This section asks one question. What pressure gives Ca2N (R-3m) a lattice parameter c of 18.5219 Å, within 0.0400 Å? Runs with PBEsol in the unnamed code settle it. The available settings are 0, 1, 2 and 3 GPa. No others can be used.

The search begins at 0 GPa, with a result of 19.0344 Å. The current result is too high. Because pressure usually shortens the lattice parameters, the search turned to 2 GPa, which gave 18.5089 Å. This meets the target of 18.5219 Å within the tolerance. The search ends after two runs.